# Selection of a crystal with a target density from crystals that contain selenium

To find which of 15 crystals that contain selenium has a density of 6.10 g/cm³ within 0.20 g/cm³, calculations with r2SCAN in the unnamed code were carried out candidate by candidate. Known values of mean atomic mass for the candidates are given in the table.

```
candidate    structure  mean atomic mass (u)
GeSnSe4        P-42_1m                 84.54
Ge8Te4SeS3        R-3m                 79.16
BeCd5Te4Se2       P3m1                103.28
ZnAl4As4Se         R3m                 55.20
Zn2In2Se3S      P4/mmm                 78.67
TlCu2BSe4          I-4                 82.27
Cd5Se4S           Imm2                 91.00
SrCuSeF         P4/nmm                 62.28
Zn3Be2SeS4         R3m                 42.14
Pb4SeS3          Pm-3m                125.49
Cu3Se2S           Cmcm                 63.44
GaHgTeSe        P4/mmm                119.22
Zr2TeSe           Amm2                 97.25
NiWSe4            P2/c                 93.07
MnCd3Se4          Pmm2                 88.51
```

For crystals that contain selenium, earlier results indicate that the density is mostly higher where the mean atomic mass is higher. This was taken into account when the candidates were chosen. A value of 5.70 g/cm³ was obtained for the first candidate, Cu3Se2S. As the value fell short of the target, Zn2In2Se3S, whose mean atomic mass is higher at 78.67 u, was calculated next and gave 6.16 g/cm³. This crystal was therefore identified as the one sought, after two runs.